Target: a density of 10.269 g/cm³ for ZrHf2Nb2N5 (Immm), within 0.010 g/cm³. Variable: biaxial strain in the (001) plane. Method: PBEsol in VASP 6.6.1. The available settings are limited to 0, +0.75, +1.5 and +2.25 %.

First run, at 0 %: 10.549 g/cm³. The value is too high. Since stretching a crystal usually lowers its density, the next setting is +1.5 %, which gives 10.364 g/cm³.

From a straight line through the two latest results, the target is expected near +2.27 %. At +2.25 %, the nearest setting available, the result is 10.276 g/cm³. This is within tolerance. The search ends.